**Looking among crystals of space group I4/mmm for one with a given mean nearest-neighbour distance**

Which of these 11 crystals of space group I4/mmm has a mean nearest-neighbour distance of 2.9657 Å, give or take 0.0400 Å? One candidate at a time, PET-MAD-S 1.6 calculations in UPET 0.3.1 answer that.

Below is the mean atomic mass of each candidate, which is known in advance.

| candidate | mean atomic mass (u) |
|---|---|
| Rb2CdI2Cl2 | 87 |
| AuPt3 | 196 |
| NbSi2 | 50 |
| Ti2VC3 | 30 |
| Y2Al5In | 53 |
| Sr2ZnH6 | 27 |
| Cs2BaSnBr2Cl4 | 82 |
| VSi2 | 36 |
| BaAg2As2 | 101 |
| LaFe2P2 | 63 |
| YPd2Si2 | 72 |

To pick the next candidate, it helps that earlier results for crystals of space group I4/mmm show the mean nearest-neighbour distance mostly rising with the mean atomic mass: a higher mean atomic mass tends to mean a larger mean nearest-neighbour distance.

The first candidate is NbSi2, and its mean nearest-neighbour distance comes out as 2.6647 Å. To bring the value up, Rb2CdI2Cl2 is next, as its mean atomic mass is higher (87 u). The result is 2.9776 Å. Close enough: this is the crystal that was wanted.